## Biaxial strain in the (001) plane needed for a given Drude plasma energy in Ta (bcc)

Ta (bcc): the biaxial strain in the (001) plane that gives a Drude plasma energy of 8.519 eV within 0.020 eV is sought. Each run uses PBE in VASP 6.6.1. We can compute at 0, +1, +2 and +3 %, and at no setting in between.

Starting at 0 %: 8.708 eV. Run one sat at the edge of the available settings and came out too high. With one side left to search, +2 % is next. Result: 8.511 eV. Close enough to the target of 8.519 eV. Search finished. Interpolated setting for exactly 8.519 eV: about +1.92 %.